### GeS2 (Ibam): adjusting biaxial strain in the (001) plane to reach a set density

To find the biaxial strain in the (001) plane at which the density of GeS2 (Ibam) comes to 3.001 g/cm³ within 0.010 g/cm³, we ran rVV10 calculations in the unnamed plane-wave code. The possible settings were -2.4, -1.2, 0, +1.2 and +2.4 %, and runs were restricted to these.

The first run, at 0 %, gave 2.923 g/cm³.

Because stretching a crystal usually lowers its density and the last result was too low, the next setting followed directly: −1.2 %. Its run gave 2.995 g/cm³. That result met the target of 3.001 g/cm³, and no further runs were made.